Goal: the strain along [001] under uniaxial stress at which the volume per atom of HfMoP2 (Imm2) reaches 16.106 Å³, within 0.009 Å³. Calculations with PBE in GPAW answer this. The available settings are limited to -2.4, -1.6, -0.8 and 0 %.

At 0 %, the first run gives 16.219 Å³. So far the result is too high, and stretching a crystal usually gives it more volume. The search therefore moves to -1.6 %, giving 16.103 Å³. This is within tolerance of the target, so the search ends.